**Finding the biaxial strain in the (0001) plane that gives YSc2In2N5 (R-3m) a target density**

This search asks at which biaxial strain in the (0001) plane the density of YSc2In2N5 (R-3m) reaches 6.33 g/cm³, within 0.01 g/cm³. MACE-MPA-0 calculations in MACE answer it. For this question, the data set offers runs at -1.5, -1, -0.5 and 0 % and nowhere else.

At −0.5 %, the first calculation yields 6.29 g/cm³. So far the result is too low. Because stretching a crystal usually lowers its density, the next run uses −1.5 % and obtains 6.37 g/cm³. The last two runs, joined by a straight line, point to about −1.00 %. The closest available setting, −1 %, gives 6.33 g/cm³. With 6.33 g/cm³ at −1 %, the result lies within the tolerance, and the search ends after three runs.